The task is to find the shear strain between [1-100] and [0001] at which the Fermi velocity of Au (hcp) reaches 13.72 ×10⁵ m/s, to within 0.01 ×10⁵ m/s. Calculations with r2SCAN in VASP are used to answer it. Calculations can only be run at the following settings: 0, +1.8, +3.6 and +5.4 %.

The first run, at +1.8 %, gives 13.78 ×10⁵ m/s. The value is above the target. With only one point the direction is unknown, so we tried 0 %, which gives 13.85 ×10⁵ m/s. Drawing a straight line through the two most recent results puts the target near +3.3 %. At +3.6 %, the closest available setting, the result is 13.72 ×10⁵ m/s. The value falls within tolerance, which concludes the search after three runs.